This entry records a search among 9 crystals of space group R-3c for a formation energy of -1.0222 eV/atom, within 0.1000 eV/atom. I run r2SCAN+D3(BJ)-ATM in the unnamed plane-wave code for one candidate at a time.

Below is the mean nearest-neighbour distance of each candidate, taken from earlier calculations.

| candidate | mean nearest-neighbour distance (Å) |
|---|---|
| TeO3 | 1.9152 |
| YAlO3 | 1.9551 |
| Al2O3 | 1.8523 |
| LuGaO3 | 1.9960 |
| SeO3 | 1.8079 |
| TaAgO3 | 2.0753 |
| Y2O3 | 2.2317 |
| LaGaO3 | 2.0615 |
| Ga2O3 | 1.9220 |

Earlier results for crystals of space group R-3c show that those with a larger mean nearest-neighbour distance mostly have a lower formation energy. I use this to guide the choice.

The first candidate is SeO3, and its formation energy comes out as -0.2316 eV/atom.

That is too high, so I take a crystal with a larger mean nearest-neighbour distance: TeO3, with 1.9152 Å. It gives -0.9826 eV/atom.

So this is the one, found after two runs.